Among 9 crystals that contain sulfur we look for a crystal whose effective hole mass is 0.35 mₑ to within 0.01 mₑ. Each candidate is calculated separately with PBE+D3(BJ), using SIESTA. The table below gives the minimum direct gap of every candidate, taken from earlier calculations.

| candidate | minimum direct gap (eV) |
|---|---|
| Ba3ZnP2S (P4/mmm) | 0.9 |
| CaZn6CdS8 (P-42m) | 2.1 |
| Sn3Se5S (R3) | 0.6 |
| Al4Se3S (P3m1) | 2.2 |
| Zn5CdS6 (P3m1) | 1.9 |
| MgS (wurtzite) | 3.5 |
| Ga4Te2SeS (P3m1) | 0.4 |
| Ga4SeS3 (P3m1) | 1.4 |
| MgZn3TeS3 (P3m1) | 0.5 |

The choice is guided by a trend seen in earlier results for crystals that contain sulfur: where the minimum direct gap is larger, the effective hole mass is mostly larger.

First, MgZn3TeS3 is calculated, with an effective hole mass of 0.30 mₑ. The last value is too low. Choosing a larger minimum direct gap leads to Ba3ZnP2S, with a minimum direct gap of 0.9 eV, which gives 0.34 mₑ. Its result lies within the tolerance, so this is the crystal that was looked for.